It was to be found at which share of Ca replaced by Zn the lattice parameter c of CaTe (NiAs type) comes to 7.4589 Å, within 0.0700 Å. For this, calculations were run with r2SCAN in VASP 6.6.1. Calculations are restricted to the settings 0, 33.3, 50, 83.3 and 100 %, and no others can be run.

The search was started at 50 %, where 7.0955 Å was obtained. Too low a value was obtained, and one run does not show which way to go. A second run at 0 % gave 7.6488 Å.

The last two runs, joined by a straight line, reach the target at about 17 %. The run at 33.3 %, the nearest available setting, gave 7.3103 Å. Neither 0 % nor 33.3 % gives a result within the tolerance, although the target of 7.4589 Å lies between their results and no available setting lies between them. The closest value, 7.3103 Å, was obtained with 33.3 %. The target would be reached at about 19 % on a straight line between the two.